Which of the crystals that contain nitrogen has the density we need

Goal: find, among 11 crystals that contain nitrogen, a crystal whose density is 3.5 g/cm³ give or take 0.4 g/cm³. Method: LDA, code: SIESTA, one crystal per run.

Each candidate's mean atomic mass is known in advance and given below.

```json
[
  {"candidate": "Mg2CdC3N6", "structure": "C2/m", "mean atomic mass (u)": 23},
  {"candidate": "HfTaCN", "structure": "R3m", "mean atomic mass (u)": 96},
  {"candidate": "Mg3H3N", "structure": "Pm-3m", "mean atomic mass (u)": 13},
  {"candidate": "YSc2InN4", "structure": "P4/mmm", "mean atomic mass (u)": 44},
  {"candidate": "HfTa3CN3", "structure": "Pm-3m", "mean atomic mass (u)": 97},
  {"candidate": "Hf5CN4", "structure": "I4/m", "mean atomic mass (u)": 96},
  {"candidate": "ZrHf2TiWN5", "structure": "Imm2", "mean atomic mass (u)": 75},
  {"candidate": "RuWCN", "structure": "P6_3mc", "mean atomic mass (u)": 78},
  {"candidate": "InB3N4", "structure": "P-6m2", "mean atomic mass (u)": 25},
  {"candidate": "YScAlN3", "structure": "Imm2", "mean atomic mass (u)": 34},
  {"candidate": "Sc2Al2InN5", "structure": "Imm2", "mean atomic mass (u)": 33}
]
```

Earlier results tell us that for crystals that contain nitrogen, the density is mostly higher when the mean atomic mass is higher. That guides the choice here. We begin with Sc2Al2InN5 and obtain 5.4 g/cm³. Too high. The next candidate is Mg2CdC3N6, with a lower mean atomic mass of 23 u, and it gives 3.4 g/cm³. The result lies within the tolerance, so this crystal is the one we wanted.